The search concerns 14 single layers that contain chlorine, and the goal is a density of states near the Fermi level of 0.55 states/eV per atom, within 0.05 states/eV per atom. With PBE+D3(BJ) in VASP, the candidates are calculated one at a time.

Values of the mean nearest-neighbour distance, known from earlier calculations, are available for all candidates and are gathered below.

| candidate | mean nearest-neighbour distance (Å) |
|---|---|
| HfSbCl | 2.74 |
| PtBrCl | 2.56 |
| VCl3 | 2.37 |
| Nb3Cl8 | 2.48 |
| RuCl2O | 2.11 |
| ScCuAsCl | 2.47 |
| Ti2Br3Cl3 | 2.45 |
| Ni3P3TeCl3 | 2.25 |
| VClO | 2.08 |
| YCl | 2.77 |
| NbWN2Cl2 | 2.18 |
| Sc4CCl4O | 2.39 |
| Mg3CuCl8 | 2.46 |
| Ca2FeClO3 | 2.18 |

Within single layers that contain chlorine, earlier results show the density of states near the Fermi level mostly rising as the mean nearest-neighbour distance does, so that a larger mean nearest-neighbour distance points to a higher density of states near the Fermi level. This guides the selection. We begin with NbWN2Cl2, which gives 0.29 states/eV per atom. With the last value too low, Ni3P3TeCl3 is taken next, as its mean nearest-neighbour distance (2.25 Å) is larger. The calculation yields 0.56 states/eV per atom. Here the target of 0.55 states/eV per atom is met, and the crystal in question has been found after two runs.